The aim is to find, among 12 tungsten-doped crystals that contain vanadium, a crystal whose change in volume per atom is −0.680 % within 0.080 %. We use PET-OMat-S in UPET 0.3.1 and calculate one candidate at a time.

The table below lists the distance to the site's neighbours of each candidate, taken from earlier calculations.

```
candidate	crystal structure	defect	mean distance to neighbours (Å)
TaV2	cubic Laves	W-doped, cell of 24 atoms	2.9747
TaVC2	I4_1/amd	W-doped, cell of 32 atoms	2.1702
Hf2TiVSi4	Pm	W-doped, cell of 32 atoms	2.6700
ZrHfVN3	P3m1	W-doped, cell of 24 atoms	2.2477
Ti3V2Si3	P6_3/mcm	W-doped, cell of 32 atoms	2.5854
VFeN2	P-4m2	W-doped, cell of 32 atoms	1.9501
LaVO4	I4_1/amd	W-doped, cell of 36 atoms	1.8130
V5Si3	P6_3/mcm	W-doped, cell of 32 atoms	2.5277
VMoN2	P-3m1	W-doped, cell of 32 atoms	2.1049
Ti3V2Ge3	P6_3/mcm	W-doped, cell of 32 atoms	2.6406
VGaC2	R3m	W-doped, cell of 28 atoms	1.9860
BiVO4	I4_1/a	W-doped, cell of 24 atoms	1.8773
```

Among tungsten-doped crystals that contain vanadium, a larger distance to the site's neighbours has in earlier results mostly gone with a smaller change in volume per atom, and we use this to pick the next candidate. First we calculate W-doped Ti3V2Si3 and obtain 0.682 %. This is too high, so we go to a crystal with a larger distance to the site's neighbours: W-doped TaV2, whose distance to the site's neighbours is 2.9747 Å. It gives −0.664 %. This crystal is the one we were looking for.